Calculations with PET-OMat-S in UPET locate the pressure at which the volume per atom of TiCo6Mo (P-6m2) comes to 11.230 Å³, accepting a deviation of 0.040 Å³. We compute this quantity only at 0, 4, 8 and 16 GPa.

The first run, at 0 GPa, gives 11.453 Å³. With the current value too high, we turn to 8 GPa, because pressure lowers the volume per atom. This run yields 11.051 Å³. Drawing a straight line through the two latest results places the target at about 4.4 GPa. At the nearest setting, 4 GPa, we find 11.241 Å³. With 11.241 Å³ at 4 GPa, the result matches the target of 11.230 Å³, and the search takes three runs.